Tuning the density of GaGeBiS4 (I-4m2) by varying the pressure

The task is to find the pressure at which GaGeBiS4 (I-4m2) has a density of 5.20 g/cm³, within 0.01 g/cm³. The calculations are carried out with PET-OMat-S in UPET 0.3.1. Calculations are possible at 0, 0.5, 1 and 1.5 GPa, but not at any setting in between.

Starting at 1.5 GPa, we obtain 5.25 g/cm³. At this stage the value is too high. We know that pressure raises the density, so we move to 0.5 GPa and obtain 5.16 g/cm³. A straight line through the last two runs reaches the target at about 0.94 GPa. The nearest available setting is 1 GPa, which gives 5.20 g/cm³. As this falls within the tolerance, we stop the search, having made three runs in total.